# Determination of the strain along [100] under uniaxial stress that yields a target minimum direct gap in SiGeO4 (C2)

For SiGeO4 (C2), the strain along [100] under uniaxial stress is sought that yields a minimum direct gap of 4.20 eV, with a tolerance of 0.02 eV. Answers are obtained from optB88-vdW calculations carried out with SIESTA. The geometries used here were obtained from an earlier relaxation with PBE. The set of settings at which runs were possible comprises -1.2, 0, +1.2 and +2.4 % and no others.

An initial calculation at +1.2 % yields 4.00 eV. The value lies below the target. To establish the direction of change, a second run at -1.2 % is made, giving 4.20 eV. The result agrees with the target of 4.20 eV within the tolerance, which concludes the search.